Step by step: screening crystals that contain gallium for their band gap

We want to find, among 13 crystals that contain gallium, a crystal with a band gap of 1.236 eV, allowing 0.100 eV either way. The band gap is calculated for one candidate after another with PBE in Quantum ESPRESSO 7.5.

The following table collects the formation energy of each candidate from earlier calculations.

```
candidate     structure  formation energy (eV/atom)
V2GaP          P6_3/mmc                     −0.4131
GaBiO3             R-3c                     −1.4105
GaTlBi2          P4/mmm                      0.0660
GaCuO2             Cmmm                     −1.0833
Ga7AsP6            Imm2                     −0.4142
GaBi               R-3m                      0.1434
Zn2Al3GaO8           Cm                     −2.2210
AlGaBP3          C222_1                     −0.3702
MgGa2O4          spinel                     −2.1086
Al3Ga3SbP5         P3m1                     −0.4045
Lu2AlGaIn2N6         Pm                     −0.6444
GaAlSb2          Pmn2_1                     −0.1656
Sc8AlGaN10          P-1                     −1.6093
```

A useful pattern from earlier results: among crystals that contain gallium, a higher formation energy mostly comes with a smaller band gap. We will use this as a guide. Our first calculation is for Zn2Al3GaO8, with a result of 2.228 eV. We are above the target, so we go to GaBiO3, whose formation energy of −1.4105 eV/atom is higher. This gives 2.404 eV. This is a reminder that a rule of thumb can fail: GaBiO3 took us further from the target. The formation energy is not the only factor, so we keep searching. To bring the value down toward the target, we try Lu2AlGaIn2N6, with a higher formation energy of −0.6444 eV/atom. The result is 1.357 eV. If the formation energy and the result were linked by a straight line, the target would sit at about −0.5559 eV/atom. We choose Ga7AsP6, whose formation energy of −0.4142 eV/atom is closest, and get 1.277 eV. This crystal matches the target closely enough, and the search is complete.